The task is to find, among 9 crystals of space group Pm, a crystal whose band gap is 0.712 eV to within 0.100 eV. Each candidate is calculated in turn with PBE, using VASP. Before these calculations, all structures were relaxed with a different method, PBEsol.

The mean atomic mass of every candidate is known in advance and is given in the following table.

| candidate | mean atomic mass (u) |
|---|---|
| TaNbW2Te8 | 139 |
| Ni2Cu3AgSn2 | 82 |
| Pd5Pt3Si4Ge4 | 95 |
| Hf3Ti4TaSi8 | 71 |
| GaAlAs2 | 62 |
| SiGe2SnO8 | 35 |
| ZrHfTi2O8 | 41 |
| SiGe5N8 | 36 |
| In2AgAu2Pd5 | 126 |

Earlier results for crystals of space group Pm show that those with a higher mean atomic mass mostly have a smaller band gap, and we use this to guide the choice of candidates.

The calculation for Hf3Ti4TaSi8, our first candidate, yields 0.000 eV.

That falls short of the target, so we move to ZrHfTi2O8, which has a lower mean atomic mass of 41 u. The calculation gives 2.773 eV.

A straight line through the last two results puts the target at a mean atomic mass of about 63 u. Of the candidates left, GaAlAs2 is closest, at 62 u. It gives 0.914 eV.

At this point the search comes to an end without finding the crystal it was meant to find. What we have learned so far, together with the guiding rule, narrows the expected mean atomic mass to the range from 62 u to 71 u, but no candidate left untried has a value in that range. Of all the crystals computed, GaAlAs2 came closest, with 0.914 eV.